Pressure as a control on the volume per atom of La2AlFeO6 (P4/mmm)

The task was to find the pressure that brought the volume per atom of La2AlFeO6 (P4/mmm) to 11.366 Å³, within 0.020 Å³. Calculations were done with MACE-MPA-0 in MACE 0.3.16. Only the settings 0, 1.5, 3, 4.5 and 6 GPa were accessible to the calculations.

A first run at 0 GPa gave 11.668 Å³. So far the value had been too high. As pressure lowers the volume per atom, the search continued at 1.5 GPa, where the result was 11.572 Å³. A straight line through the last two runs reached the target at about 4.7 GPa. The nearest available setting was 4.5 GPa, which gave 11.395 Å³. The previous step fell short, so 6 GPa, further along, came next. It gave 11.314 Å³. No setting met the tolerance. The target of 11.366 Å³ lay between the results for 4.5 GPa and 6 GPa, which are neighbouring settings, but neither was close enough. The closest was 4.5 GPa, at 11.395 Å³, and a straight line between the two results reached the target at about 5.0 GPa.